The band gap as a selection criterion for crystals that contain indium

The task is to find, among 9 crystals that contain indium, one with a band gap of 0.73 eV ± 0.06 eV. Candidates are calculated one after another with PBE+rVV10L in VASP 6.6.1. The geometries come from a prior relaxation with PBEsol, a method other than the one used for the properties. The table gives the known mean atomic mass of all candidates.

| candidate | mean atomic mass (u) |
|---|---|
| ScAlIn4As4N2 (P3m1) | 71.58 |
| Al3InCu2 (Fmm2) | 53.81 |
| ScAlIn4As2N4 (P3m1) | 61.42 |
| Ga2InN3 (C222) | 49.38 |
| AlInAs2 (F-43m) | 72.91 |
| GaIn3As4 (P3m1) | 89.23 |
| Ga2In4As3P3 (Cm) | 76.37 |
| Al3GaIn2N6 (Cm) | 38.70 |
| YAl6GaIn4N12 (P1) | 39.50 |

Among crystals that contain indium, a higher mean atomic mass has mostly gone together with a smaller band gap in earlier results. The search uses this as a guide. Candidate 1 is Al3GaIn2N6, giving 1.59 eV. The value is too high, so the search turns to a higher mean atomic mass: Al3InCu2, at 53.81 u, gives 0.00 eV. A linear estimate from the last two results places the target near a mean atomic mass of 46.87 u. The closest remaining candidate is Ga2InN3, with 49.38 u, which yields 0.71 eV. The result matches the target of 0.73 eV within the tolerance, and this crystal is the one sought. The search ends after three runs.